The question is which of 11 films with (001) faces has an ionisation energy of 4.6 eV, within 0.1 eV. The ionisation energy is calculated with HSE06@PBE in GPAW 26.7.0, one candidate at a time. Structural relaxation was done separately, with PBEsol, prior to the calculations reported here. Earlier calculations have already provided the band gap of every candidate, summarised in the table that follows.

```
candidate      crystal structure                    film  band gap (eV)
LiBr(001)              rock salt                  13.5 Å          6.066
CaO(001)               rock salt                  11.9 Å          4.331
PbTe(001)              rock salt                   6.4 Å          1.504
RbLiF2(001)                 C2/c                   3.9 Å          6.981
Na3PS3O(001)                   –  14 Å, O at the surface          3.346
Al2Si2O7(001)               C2/c                  13.2 Å          6.620
PbSe(001)              rock salt                   9.2 Å          1.080
ZnP2(001)               P4_12_12                   4.6 Å          2.251
Si(001)                  diamond        14.9 Å, H-capped          1.592
Ba2SnO4(001)              I4/mmm                  13.3 Å          3.940
AgAsO2(001)                   C2                  18.9 Å          3.479
```

Earlier results for films with (001) faces show that those with a larger band gap mostly have a higher ionisation energy, and this guides the choice of candidates.

1. Starting with CaO(001), the calculation gives 5.3 eV.
2. As the result is too high, the search moves to a smaller band gap and takes Na3PS3O(001) (3.346 eV), which comes out at 5.6 eV.
3. With Na3PS3O(001) the value went the wrong way, despite what the band gap suggested, so more than the band gap is at work here. Further candidates follow. Since the result lies above the target, the next candidate should have a smaller band gap. The crystal Si(001), with 1.592 eV, gives 5.2 eV.
4. That is too high, so a crystal with a smaller band gap is chosen next: PbSe(001), whose band gap is 1.080 eV. It gives 4.6 eV.

The value is close enough to the target of 4.6 eV, so the search ends with this crystal.